## Screening crystals of two elements for a chosen mean nearest-neighbour distance

The search covers 11 crystals of two elements, looking for a mean nearest-neighbour distance of 1.8792 Å within 0.0300 Å. I calculated the mean nearest-neighbour distance for one candidate at a time, with vdW-DF-cx in VASP.

The table below gives the mean atomic mass of each candidate, which was known in advance.

| candidate | structure | mean atomic mass (u) |
|---|---|---|
| InN | wurtzite | 64 |
| ZnO | wurtzite | 41 |
| Pt3Rh | Cu3Au type | 172 |
| In2Ru | P4/mmm | 110 |
| MgTe | wurtzite | 76 |
| AlN | wurtzite | 20 |
| In2Rh | I4/mcm | 111 |
| Ge5Sn3 | P3m1 | 90 |
| MoP | WC type | 63 |
| SiS2 | CdI2 type | 31 |
| SiSe2 | CdI2 type | 62 |

Among crystals of two elements, a higher mean atomic mass has mostly gone with a larger mean nearest-neighbour distance in earlier results. I used that to guide the choice. For the first run I took MoP, and the result is 2.4460 Å. The result is above the target. I therefore moved to a crystal with a lower mean atomic mass, namely AlN (20 u), which gives 1.8955 Å. This crystal is the answer, since its result is within the tolerance of the target.